Aim: find the biaxial strain in the (0001) plane at which BaTiTe3 (P6_3/mmc) has a strain normal to the plane of 1.356 % (tolerance 0.100 %). Method: PBE, run in Quantum ESPRESSO 7.5. Only -2, -1, +1 and +2 % can be run, and nothing else is available.

Starting at +1 % gives −0.600 %. As the value is too low and a crystal that is stretched in a plane usually gets thinner across it, the search moves to −2 %. This gives 1.349 %. Target reached: −2 % gives 1.349 %. Search finished after two runs.